**A prescribed strain normal to the plane for ZrNbMo2N4 (P2/m) and the biaxial strain in the (001) plane required to reach it**

The biaxial strain in the (001) plane at which the strain normal to the plane of ZrNbMo2N4 (P2/m) attains -0.8 %, to within 0.1 %, is to be determined. For this purpose, calculations are carried out with r2SCAN using the unnamed plane-wave code. The settings open to calculation are restricted to -1.5, -0.75, +0.75 and +1.5 %.

At -0.75 %, the first run yields 0.4 %. Because the current result is too high and a crystal that is stretched in a plane usually gets thinner across it, the search proceeds to +1.5 %. The value found there is -0.8 %. With this result the target of -0.8 % is reached within the tolerance, and the search is ended.